## The share of Si replaced by Pb at which Si3Ge4Sn (Amm2) reaches a chosen formation energy

At which share of Si replaced by Pb does the formation energy of Si3Ge4Sn (Amm2) reach 0.1543 eV/atom, within 0.0060 eV/atom? Calculations with PBE in GPAW 26.7.0 answer this. The available settings are 0, 33.3, 66.7 and 100 %, and no other values can be run.

The search begins with a run at 66.7 %, which gives 0.1832 eV/atom. This is too high, and a single run does not show which way to go, so a second run is made at 33.3 %. It gives 0.1578 eV/atom. Since this value lies within the tolerance, no further run is needed.